Target: a band gap of 1.03 eV, within 0.06 eV. Candidates: 13 crystals that contain cadmium. Each is calculated in turn with PBEsol in Quantum ESPRESSO.

Known mean nearest-neighbour distance, taken from earlier calculations, per candidate:

```
candidate   structure  mean nearest-neighbour distance (Å)
CaZnCdSe3        P3m1                                 2.56
Zn2CdSe3         P3m1                                 2.47
Cd3Te2S         P-3m1                                 2.87
Al4CdAs4S         R3m                                 2.43
CdBiO3             R3                                 2.18
CdCo2Ge       Heusler                                 2.55
ZnCd3Se2S2         Cm                                 2.45
Cd3Hg2Se5       I-4m2                                 2.64
Zn3Cd2S5          R3m                                 2.36
Cd4P6ICl           C2                                 2.42
AlCdSbSe          R3m                                 2.55
Cd4CuRh          I422                                 2.70
CdTiO3            R32                                 2.01
```

For crystals that contain cadmium, earlier results indicate that the band gap is mostly smaller where the mean nearest-neighbour distance is larger. The search uses this to decide which candidate to try. Starting with Zn2CdSe3 gives a band gap of 0.71 eV. This is too low. The next candidate is Cd4P6ICl, whose mean nearest-neighbour distance is smaller, at 2.42 Å. It gives 1.07 eV. This crystal meets the target. Done.